To find where the density of Au (fcc) comes to 20.14 g/cm³, within 0.04 g/cm³, we vary the pressure and calculate each setting with PBEsol in the unnamed plane-wave code. Only the settings -2, -1, 0, 0.3, 1.5, 1.8, 2.1, 3, 4.2, 7.5, 9, 10, 18, 30, 45 and 60 GPa are available for calculation.

A first calculation at 0 GPa yields 19.21 g/cm³. So far the result is too low, and physics points the way: pressure raises the density. The search therefore tries 3 GPa and obtains 19.53 g/cm³.

A straight line through the last two runs reaches the target at about 8.72 GPa. The nearest available setting is 9 GPa, and it gives 20.11 g/cm³. This one is within the tolerance, and the search finishes.